Calculations with GLLB-SC in GPAW 26.7.0 were used to establish the share of Ga replaced by Al at which GaAs (zinc blende) attained a band gap of 1.895 eV, with a tolerance of 0.030 eV. The geometries used here were taken from earlier relaxations with PBEsol. The grid of settings comprised 0, 25, 50, 75 and 100 % only.

At 100 %, the initial calculation yielded 2.521 eV.

A value that was too high came from the first run, which used an extreme setting. The remaining settings all lay on one side, so 75 % was taken next, with a result of 1.901 eV.

The value was within the tolerance, and the search was complete after two runs.